**Which of the crystals that contain gallium has the Young's modulus we are after?**

In this exercise, we search 8 crystals that contain gallium for one with a Young's modulus of 109.98 GPa, to within 3.00 GPa. Each candidate is calculated separately with WC in GPAW 26.7.0. The following table shows the formation energy for all candidates, known from earlier calculations.

```
candidate          formation energy (eV/atom)
Ga5As4P (I-4)                           -0.32
Ga4As3P (Amm2)                          -0.32
GaBP2 (P-4m2)                           -0.18
GaP (wurtzite)                          -0.38
AlGaTeSeS (Cc)                          -0.64
LaAlGa (P-6m2)                          -0.59
AlGaB2As4 (P-42m)                        0.00
GaB3P4 (P-43m)                          -0.20
```

Earlier results for crystals that contain gallium show that those with a higher formation energy mostly have a higher Young's modulus. We use this to guide the choice.

For GaB3P4, our first candidate, the calculation gives 257.60 GPa.

The value is too high, so we choose AlGaTeSeS, which has a lower formation energy of -0.64 eV/atom. The calculation gives 43.75 GPa.

Since we are below the target, we move to a higher formation energy and try Ga5As4P, with a formation energy of -0.32 eV/atom. This gives 108.77 GPa.

This is within the tolerance, so this crystal is the one we were looking for.